The 14 candidates are crystals that contain tellurium, and the aim is a band gap of 1.751 eV within 0.100 eV. Calculations use mBJ in VASP, one candidate per run. The crystal structures had been relaxed with a different method, PBE, before these calculations. Known in advance for all candidates is the mean atomic mass, given in the following table.

| candidate | structure | mean atomic mass (u) |
|---|---|---|
| Li2Al2TeSe3 | C2 | 54 |
| In2TeS | Ima2 | 97 |
| GaCuTe2 | I-42d | 97 |
| MgZnTe2 | Cmmm | 86 |
| Cd2TeSe | P3m1 | 108 |
| InSbTe3 | Cc | 124 |
| CdHg2Te3 | C2 | 149 |
| ZnBeTeSe | P3m1 | 70 |
| Sc2GeTe4 | I-4m2 | 96 |
| ZnHgTeSe | P3m1 | 118 |
| Zn5Te3Se2 | R3m | 87 |
| Zn2TeSe | P3m1 | 84 |
| K2ZnTe2 | Ibam | 80 |
| Cd2TeS | P-4m2 | 96 |

Previous results for crystals that contain tellurium indicate that a higher mean atomic mass mostly comes with a smaller band gap. Candidates were chosen with this in mind. First candidate: GaCuTe2. Result: 0.885 eV. To bring the result up, K2ZnTe2 is calculated next, with a lower mean atomic mass of 80 u. It gives 3.066 eV. A linear estimate from the last two results places the target near a mean atomic mass of 90 u. The closest remaining candidate, Zn5Te3Se2 at 87 u, gives 1.768 eV. This crystal is the one sought, and the search ends.